The target is an ionisation energy of 4.415 eV ± 0.010 eV for AlN (rock salt). The thickness of a film with (110) faces is varied, and each setting is evaluated with LAK in VASP. All structures were relaxed beforehand with PBEsol, and these geometries were kept for the present calculations. No settings other than 4.3, 10, 15.7 and 21.5 Å are accessible in the calculations.

The search was started at 10 Å, where a value of 4.689 eV was obtained.

As the result lies above the target and the trend is not yet known, a second point was calculated at 4.3 Å, with the result 4.419 eV. This is within the tolerance of the target, and the search was ended after two runs.